For CrIn2O6 (P-31m), we search for the strain along [0001] under uniaxial stress that gives a minimum direct gap of 0.595 eV within 0.006 eV, using PBEsol in VASP. Runs exist only at the following settings: -3, -1.5, 0, +1.5 and +3 %.

The first run, at 0 %, gives 0.628 eV. That is too high, and one run does not show which way to go, so a second run follows at +1.5 %. It gives 0.649 eV. A straight line through the last two runs reaches the target at about -2.4 %. The nearest available setting is -3 %, which gives 0.575 eV. The last two runs, joined by a straight line, point to about -1.8 %. The closest available setting, -1.5 %, gives 0.607 eV. The search ends without a match. The target of 0.595 eV lies between the results for the neighbouring settings -3 % and -1.5 %, yet both miss the tolerance. Of the two, -1.5 % comes closest with 0.607 eV. Linear interpolation puts the target at roughly -2.1 %.